A target surface energy among films that contain tin

Calculations with PBE in CP2K are run on one candidate at a time to find which of 13 films that contain tin has a surface energy of 0.84 J/m², within 0.04 J/m². The mean nearest-neighbour distance of each candidate, from earlier calculations, is listed below.

```
candidate       crystal structure    film  mean nearest-neighbour distance (Å)
HfSnSe4(001)               I4_1/a  13.7 Å                                 2.67
HfSnO4(001)                  P2/c  10.6 Å                                 2.06
Li5Sn2(0001)                 R-3m   6.6 Å                                 2.75
PdSn2Pb2(100)                P2/c   6.0 Å                                 2.86
Sn2SeS(11-20)                R-3m   8.4 Å                                 2.72
TiSnS4(110)                  Imma   5.1 Å                                 2.38
SrSnO3(001)                  Pnma   8.7 Å                                 2.16
GeSnO4(001)                  P2/c   7.6 Å                                 1.90
Pd3Sn(111)             Cu3Au type   7.0 Å                                 2.84
PtSnS(001)                  P2_13  12.2 Å                                 2.48
GeSnTeS(010)                   Cm   6.3 Å                                 2.62
SnTe(001)               rock salt  16.0 Å                                 3.09
SnPbSe2(11-20)               R-3m   6.5 Å                                 2.97
```

In films that contain tin, as earlier results show, a lower surface energy mostly accompanies a larger mean nearest-neighbour distance. The search uses this as a guide.

1. The search starts with Sn2SeS(11-20), which gives 0.18 J/m².
2. The last result is too low, so a crystal with a smaller mean nearest-neighbour distance comes next: SrSnO3(001), at 2.16 Å. It gives 1.08 J/m².
3. The straight line through the two latest results meets the target at a mean nearest-neighbour distance near 2.31 Å. The next candidate, TiSnS4(110) (2.38 Å), returns 0.26 J/m².

Search closed without a match. On the results so far and the rule guiding the search, the wanted crystal should have a mean nearest-neighbour distance between 2.16 Å and 2.38 Å, but none of the untried candidates falls within that range. The nearest result was that of SrSnO3(001), at 1.08 J/m².